Among 8 crystals that contain hafnium, we look for one with a longitudinal speed of sound of 6.520 km/s within 0.030 km/s, calculating the longitudinal speed of sound with r2SCAN+D3(BJ)-ATM in the unnamed code for one candidate at a time.

Each candidate comes with a known mean atomic mass, collected in the table below.

```
candidate  structure  mean atomic mass (u)
Hf3MoN4         Cmmm                    86
HfSi3O8         P2/m                    33
Hf3TiN4         Cmmm                    80
ZrHf3N4         Cmmm                    85
ZrHfO4          Pmmn                    56
ZrHfO4          Cmmm                    56
KLaHf2O6      P4/mmm                    63
SrCaHf2O6       Cmmm                    58
```

Earlier results establish a rule that holds for crystals that contain hafnium: as the mean atomic mass rises, the longitudinal speed of sound mostly falls. This rule steers the search.

1. We calculate ZrHfO4 (Cmmm) first and obtain 7.032 km/s.
2. This is too high, so we turn to a crystal with a higher mean atomic mass: KLaHf2O6, with 63 u, which gives 6.415 km/s.
3. The last two results, joined by a straight line, point to a mean atomic mass of about 62 u. Among the candidates left, SrCaHf2O6 with 58 u is nearest, and its result is 6.534 km/s.

The calculation for SrCaHf2O6 gives 6.534 km/s, which meets the target. The search takes three runs.